We looked for a crystal among 12 crystals that contain hafnium whose density is 9.09 g/cm³, with a tolerance of 0.20 g/cm³. Each candidate was calculated in turn with HSE06 in the unnamed code. The known mean atomic mass values of the candidates are these:

```
candidate          mean atomic mass (u)
HfAlNi2 (Heusler)                    81
Hf2GeN4 (I-42d)                      69
ZrHf3N4 (P4/mmm)                     85
Hf2InC (P6_3/mmc)                   121
ZrHf2N (Cmmm)                       116
Hf2AlN (R-3m)                        99
HfTi3O8 (Immm)                       38
Hf2N (CdI2 type)                    124
ZrHfTiAlN (Amm2)                     72
Hf3AlN (Cmcm)                       115
Hf3TaSiC (Aem2)                     126
HfNbC (Cm)                           94
```

To pick candidates, we used a trend from earlier results for crystals that contain hafnium. There, a higher mean atomic mass mostly comes with a higher density. We started with Hf3AlN, which gives 11.47 g/cm³. This is too high, so next we tried a crystal with a lower mean atomic mass: ZrHf3N4, whose mean atomic mass is 85 u. It gives 12.18 g/cm³. With ZrHf3N4 the value moved the wrong way, even though the rule of thumb said otherwise. The mean atomic mass alone does not settle it, so we went on. To bring the value down, HfTi3O8 is calculated (mean atomic mass 38 u, lower): 5.74 g/cm³. Drawing a straight line through the two latest results, we expect the target near a mean atomic mass of 62 u. The closest remaining candidate is Hf2GeN4 at 69 u, which gives 9.07 g/cm³. Since this is within the tolerance of the target, we can stop here.